At which biaxial strain in the (100) plane does Gd2TiN3 (Immm) attain an in-plane stress of 5.653 GPa (tolerance 0.600 GPa)? This is addressed with SevenNet-0 calculations performed in SevenNet 0.13.0. Calculations are available only at the following settings: -2, -1, +1 and +2 %.

At +1 %, the initial calculation yields 3.091 GPa. The result so far is too low. Given that more stretching needs more tensile stress, +2 % is chosen next and yields 5.925 GPa.

This meets the target of 5.653 GPa within tolerance, and the search stops. Interpolating between the calculated points, 5.653 GPa is reached at about +1.90 %.